The target was a volume per atom of 20.28 Å³, within 0.40 Å³. The candidates were 10 crystals that contain lead. I calculated one at a time, with PBEsol in VASP.

The table lists the mean atomic mass of each candidate. These values were known beforehand.

| candidate | structure | mean atomic mass (u) |
|---|---|---|
| PbO | wurtzite | 111.60 |
| SnPbSe2 | Imma | 120.96 |
| SnPb3Se4 | Cmmm | 132.02 |
| Ca3PbO | Pm-3m | 68.69 |
| PbF2 | rutile | 81.73 |
| PbSe2 | rutile | 121.71 |
| LuPbBr5 | P4/mmm | 111.67 |
| PbTiO3 | cubic perovskite | 60.61 |
| PbTe | NiAs type | 167.40 |
| MgPb2Se3 | Cmmm | 112.60 |

For crystals that contain lead, earlier results show a clear trend. A higher mean atomic mass usually means a larger volume per atom. So I picked candidates with that in mind. SnPb3Se4 came first, with a result of 27.91 Å³. Too high. Next was PbF2, with a lower mean atomic mass of 81.73 u. The result was 20.24 Å³. This one fits, so I stopped here.